Using SevenNet-l3i5+D3(BJ) in SevenNet, we calculate the surface energy of 13 films with (010) faces one at a time until one reaches 1.978 J/m², within 0.080 J/m². Earlier calculations provide the mean nearest-neighbour distance for all of the candidates, summarised in the table that follows.

| candidate | crystal structure | film | mean nearest-neighbour distance (Å) |
|---|---|---|---|
| YTaO4(010) | C2/c | 11.1 Å | 1.95 |
| Zn2CdO3(010) | Imm2 | 20.0 Å | 2.00 |
| MgZnO2(010) | Cmmm | 3.9 Å | 1.95 |
| YTaPb2O6(010) | Amm2 | 9.3 Å | 2.07 |
| ZrO2(010) | Pca2_1 | 10.1 Å | 2.08 |
| Zn2SeS(010) | Pmc2_1 | 13.4 Å | 2.35 |
| AlGa3As2P2(010) | Cm | 5.9 Å | 2.37 |
| SiO2(010) | Pna2_1 | 10.6 Å | 1.60 |
| MgZn2O3(010) | Imm2 | 19.6 Å | 1.96 |
| AlGaBP3(010) | Imm2 | 5.4 Å | 2.13 |
| HfO2(010) | P2_1/c | 10.4 Å | 2.03 |
| Mg2ZnHgSe4(010) | Cm | 10.5 Å | 2.51 |
| AlInCu2O4(010) | C2/m | 6.0 Å | 1.86 |

Among films with (010) faces, a larger mean nearest-neighbour distance has mostly gone together with a lower surface energy in earlier results, and the search makes use of this. The search starts with Zn2CdO3(010), whose surface energy is found to be 1.137 J/m². Being below the target, this result leads us to AlInCu2O4(010), which has a smaller mean nearest-neighbour distance of 1.86 Å. The calculation returns 1.039 J/m². Contrary to the expected tendency, AlInCu2O4(010) lies further from the target. The mean nearest-neighbour distance alone does not decide the outcome, and we continue. As the value is too low, the next candidate should have a smaller mean nearest-neighbour distance. For SiO2(010), with 1.60 Å, the calculation gives 2.042 J/m². That crystal meets the target within the tolerance, so the search concludes here, having taken three runs.